At what biaxial strain in the (0001) plane does the volume per atom of SrZrN2 (R-3m) come to 15.15 Å³, within 0.06 Å³? Calculations with MACE-MPA-0 in MACE answer this. The available settings are limited to 0, +1.2, +2.4 and +3.6 %.

Our first try is at +2.4 %, which gives 15.27 Å³.

Our current value is too high, and stretching a crystal usually gives it more volume. The search therefore moves to 0 %, which gives 14.71 Å³.

At 0 % we are on one side of the target and at +2.4 % on the other. A run at +1.2 %, between the two, gives 14.99 Å³.

Here the search finds no suitable setting. Neighbours +1.2 % and +2.4 % give results on either side of 15.15 Å³, and both are outside the tolerance. The best we can do is +2.4 %, at 15.27 Å³. Interpolating in a straight line between the two results, the target would be reached at about +1.9 %.

The table below lists all the runs described above, in the order in which they were made.

| strain (%) | volume per atom (Å³) |
|---|---|
| 2.4 | 15.27 |
| 0 | 14.71 |
| 1.2 | 14.99 |